# Finding a target minimum direct gap among crystals of two elements

This memo tracks a search through 13 crystals of two elements for a minimum direct gap of 5.43 eV, within 0.40 eV. Each candidate is run separately with GLLB-SC in GPAW. Structural relaxation was done separately and earlier, with PBEsol. The table gives the mean atomic mass of each candidate, which is known in advance.

| candidate | mean atomic mass (u) |
|---|---|
| BeO (wurtzite) | 13 |
| Li2Te (antifluorite) | 47 |
| Y2O3 (Pbcn) | 45 |
| NaH (rock salt) | 12 |
| ScN (P6_3/mmc) | 29 |
| ZnF2 (rutile) | 34 |
| Be2C (antifluorite) | 10 |
| SnS (Pnma) | 75 |
| BeO (P4_2/mnm) | 13 |
| CaSe (rock salt) | 60 |
| GeO2 (P3_121) | 35 |
| BP (wurtzite) | 21 |
| RuAs2 (Pnnm) | 84 |

Among crystals of two elements, those with a higher mean atomic mass mostly have a smaller minimum direct gap, judging by earlier results. That shapes which candidate we try.

Starting with NaH, we get a minimum direct gap of 8.65 eV. Above target, so on to GeO2, where the mean atomic mass is higher (35 u). It gives 6.32 eV. The straight line through the two most recent results hits the target at about 44 u in mean atomic mass. Nearest remaining is Y2O3, at 45 u, giving 7.97 eV. Against the rule of thumb, Y2O3 ends up further from the target. Mean atomic mass is only part of the picture, so the search goes on. Since the value is too high, we try CaSe, which has a higher mean atomic mass of 60 u. Result: 4.88 eV. The result is below target, so a lower mean atomic mass is called for. Li2Te has 47 u and comes out at 5.22 eV. This is the crystal we were looking for, so the search stops after five runs.